Using HISS in the unnamed code, we calculate the electron affinity of 9 films that contain gallium one by one until one comes within 0.07 eV of 3.01 eV. We relaxed the structures with HSE06 first and then ran the calculations on them. We start from the band gap of the candidates, which earlier calculations have already provided.

<table>
<tr><th>candidate</th><th>crystal structure</th><th>film</th><th>band gap (eV)</th></tr>
<tr><td>Ga2O3(100)</td><td>Pbcn</td><td>14.7 Å</td><td>5.1</td></tr>
<tr><td>GaBiO3(001)</td><td>Pcca</td><td>14.9 Å</td><td>3.5</td></tr>
<tr><td>Ga2GeTe(110)</td><td>I-42d</td><td>4.2 Å</td><td>1.9</td></tr>
<tr><td>Ga2In2Te5S(010)</td><td>Cm</td><td>4.2 Å</td><td>2.3</td></tr>
<tr><td>Zn2GaNO2(100)</td><td>Cmc2_1</td><td>14.4 Å</td><td>3.6</td></tr>
<tr><td>Al2Ga3SbP4(11-20)</td><td>R3m</td><td>5.9 Å</td><td>0.9</td></tr>
<tr><td>GaAg2BS4(100)</td><td>I-4</td><td>13.7 Å</td><td>2.6</td></tr>
<tr><td>SrAlGaSe4(100)</td><td>P4/nbm</td><td>3.8 Å</td><td>3.7</td></tr>
<tr><td>RbGaSbH(11-20)</td><td>P3m1</td><td>10.9 Å</td><td>2.1</td></tr>
</table>

For films that contain gallium, earlier results suggest that the band gap and the electron affinity tend to move in opposite directions: a larger band gap mostly means a smaller electron affinity. That guides which candidate to try.

The first candidate, Ga2In2Te5S(010), gives 4.08 eV. That is too high, so we pick a crystal with a larger band gap next: SrAlGaSe4(100), whose band gap is 3.7 eV. It gives 2.95 eV. The result falls inside the tolerance, so this crystal is the one we were after.